The aim is the biaxial strain in its plane giving NbSe2 (single layer) a density of states near the Fermi level of 0.93 states/eV per atom, within 0.01 states/eV per atom, found by PBE calculations in GPAW. The runs are restricted to 0, +1.2, +2.4 and +3.6 %.

Initially, at 0 %, the value is 0.90 states/eV per atom.

Since the result at the extreme setting was already too low, the search continues on the one remaining side with +1.2 %, which gives 0.93 states/eV per atom. As this lies within the tolerance, no further runs are needed. The search took two runs.